# Finding the thickness of a film with (10-10) faces that gives InAs (wurtzite) a target ionisation energy

Problem: find the thickness of a film with (10-10) faces for which the ionisation energy of InAs (wurtzite) is 5.24 eV, within 0.01 eV. Method: calculations with HSE06, carried out in VASP 6.6.1. The geometry of each crystal was taken from a previous relaxation with PBE. Only the settings 3.8, 7.5, 11.3 and 15.1 Å are available for the runs, so the answer has to be one of these.

Starting at 15.1 Å, we obtain 5.21 eV.

Next comes 7.5 Å, which gives 5.30 eV. It is chosen because the first run, made at the extreme setting, gave a value that was too low, so only settings on the opposite side are left to try.

The target is bracketed by the runs at 7.5 Å and 15.1 Å. We therefore calculate at 11.3 Å, between these settings, and get 5.24 eV.

No more runs are needed, since this result is within the tolerance of the target.

The table below lists every run described above, in the order in which it was made.

| thickness (Å) | ionisation energy (eV) |
|---|---|
| 15.1 | 5.21 |
| 7.5 | 5.30 |
| 11.3 | 5.24 |